## TiSnN2 (R-3m): density controlled by pressure

We look for the pressure that brings the density of TiSnN2 (R-3m) to 7.07 g/cm³, within 0.03 g/cm³, using PET-OMAD-S calculations in UPET. The accessible settings are limited to 0, 5, 10 and 15 GPa.

At 5 GPa the first run gives 6.90 g/cm³. So far the value is too low, and pressure raises the density. Hence the next run uses 15 GPa. Result: 7.26 g/cm³. Drawing a straight line through the last two results puts the target near 9.7 GPa. The run at 10 GPa, the nearest setting, gives 7.08 g/cm³. This lies within the tolerance of the target, so no further run is needed. Total: three runs.